## Finding a crystal with a given density of states near the Fermi level among crystals that contain niobium

The search covers 11 crystals that contain niobium, with the goal of a density of states near the Fermi level of 0.39 states/eV per atom within 0.03 states/eV per atom. One candidate at a time is calculated with r2SCAN, run in the unnamed plane-wave code. Earlier calculations provide the mean nearest-neighbour distance for every candidate. These values are collected in the following table.

```
candidate  structure  mean nearest-neighbour distance (Å)
BaSrNb2O6     P4/mmm                               2.1998
NbMo3N4       P4/mmm                               2.1564
TiTaNb2C4     P4/mmm                               2.2209
TaNb3          Fm-3m                               2.8607
TaNbVN3          P-6                               2.0577
Nb6BC3          Amm2                               2.3226
LiNb2O5         Cmmm                               2.0677
Ti2NbPt      Heusler                               2.7422
NbCu2           Immm                               2.6104
NbAl2Ru        I-4m2                               2.7639
Nb3Co2Cu      P4/mmm                               2.6615
```

The search is guided by a trend seen in earlier results for crystals that contain niobium, where a larger mean nearest-neighbour distance mostly comes with a higher density of states near the Fermi level. The first candidate is NbAl2Ru, and its density of states near the Fermi level comes out as 0.48 states/eV per atom. Since the last result is too high, Nb3Co2Cu is chosen next for its smaller mean nearest-neighbour distance of 2.6615 Å. The calculation gives 0.94 states/eV per atom. Against the rule of thumb, Nb3Co2Cu gave a value further from the target. The mean nearest-neighbour distance alone does not decide the outcome, and the search goes on. As the result exceeds the target, we turn to a crystal with a smaller mean nearest-neighbour distance, namely BaSrNb2O6 (2.1998 Å), which yields 0.26 states/eV per atom. A straight line through the last two results puts the target at a mean nearest-neighbour distance of about 2.2881 Å. Of the candidates left, Nb6BC3 (2.3226 Å) comes nearest, and it gave 0.40 states/eV per atom. This is the crystal the search was looking for, so no further candidates need to be checked.